### Which of the crystals that contain thorium has the wanted longitudinal speed of sound

We want to find, among 14 crystals that contain thorium, a crystal whose longitudinal speed of sound is 2.80 km/s, allowing 0.10 km/s. The longitudinal speed of sound is calculated for one candidate after another with MACE-MPA-0 in MACE.

From earlier calculations we already know the volume per atom of every candidate. They are collected here.

| candidate | volume per atom (Å³) |
|---|---|
| ThGaSi (I-4m2) | 21.3 |
| ThHf2O6 (C2/m) | 14.9 |
| Th2ZnN3 (Immm) | 14.9 |
| ThAl3 (P6_3/mmc) | 21.0 |
| Th2Zn17 (R-3m) | 16.6 |
| ThHfSi2O8 (I-4m2) | 12.4 |
| Th2PIO2 (P4mm) | 21.9 |
| ThNi2 (cubic Laves) | 16.6 |
| Th2Al5Pt (Amm2) | 20.9 |
| ThSiO4 (I4_1/amd) | 13.8 |
| ThAu (Cmcm) | 26.4 |
| ThInIr (P-62m) | 22.9 |
| ThC (rock salt) | 19.1 |
| ThIr2 (cubic Laves) | 19.1 |

We are guided by earlier results for crystals that contain thorium, in which those with a larger volume per atom mostly show a lower longitudinal speed of sound.

We start with Th2ZnN3, which gives 4.77 km/s. We are above the target, so we move to a larger volume per atom and take Th2PIO2 (21.9 Å³). The result is 3.09 km/s. If we draw a straight line through the last two results, the target falls at a volume per atom of roughly 23.1 Å³. The closest candidate left is ThInIr, at 22.9 Å³, which yields 3.67 km/s. The result for ThInIr went against the rule of thumb, away from the target. This shows the volume per atom is not the whole story, and the search continues. Since the value is too high, we pick a candidate with a larger volume per atom. That is ThAu, at 26.4 Å³, which yields 2.82 km/s. The search is complete after four runs, since this crystal meets the requirement.